**A search among crystals that contain tungsten for a prescribed volume per atom**

From a pool of 10 crystals that contain tungsten, one candidate at a time is calculated with PET-OMat-S in UPET, with the goal of finding a volume per atom of 14.5 Å³ to within 0.2 Å³. The candidates and their known values of the mean atomic mass are given in the following table.

```
candidate         mean atomic mass (u)
WSiGe (Cm)                          95
TaWMoN3 (R3)                        84
WMo2 (P-3m1)                       125
TiVWN3 (Imm2)                       54
WMoSi2Ge2 (P4mm)                    80
V2CrWN2 (P4mm)                      61
HfWMo2N4 (P2/m)                     76
NbW (P4/mmm)                       138
Hf2WSiO8 (I-4m2)                    58
KNbZnWO6 (F-43m)                    48
```

Earlier results for crystals that contain tungsten indicate that those with a higher mean atomic mass mostly also have a larger volume per atom, and this trend guides the choice of candidates.

The initial calculation, for Hf2WSiO8, returns a volume per atom of 12.2 Å³.

The result is below the target, so WMoSi2Ge2, with a higher mean atomic mass of 80 u, is calculated next and gives 14.5 Å³.

The target is reproduced within the tolerance, and this crystal is accordingly selected.